### Setting the biaxial strain in the (001) plane so that Al7InN8 (P4/mmm) has the required density

We seek the biaxial strain in the (001) plane at which Al7InN8 (P4/mmm) has a density of 4.700 g/cm³ (tolerance 0.009 g/cm³). The density is calculated with PBEsol, using VASP 6.6.1. Only 0, +1, +2 and +3 % may be used as settings for the runs.

A first calculation at 0 % yields 4.817 g/cm³. At present the value is too high. It is known that stretching a crystal usually lowers its density, so the search moves to +2 %. This gives 4.700 g/cm³. This falls within the tolerance, which ends the search.